This part of the data set asks at which thickness of a film with (110) faces the density of states near the Fermi level of Fe2Ni (I4/mmm) reaches 1.052 states/eV per atom, within 0.004 states/eV per atom. The answer comes from calculations with PBEsol in SIESTA. Calculations exist at 3.5, 5.2, 6.9 and 8.6 Å. Settings in between were not run.

The first setting tried is 8.6 Å, and the result is 0.990 states/eV per atom.

The search started at one end of the available settings. That first value is too low, so the remaining candidates all lie on one side, and 5.2 Å comes next. Its result is 1.069 states/eV per atom.

With the target somewhere between the results at 5.2 Å and 8.6 Å, the next setting is 6.9 Å, and the result is 1.051 states/eV per atom.

That lies close enough to the target of 1.052 states/eV per atom, so no further runs are needed.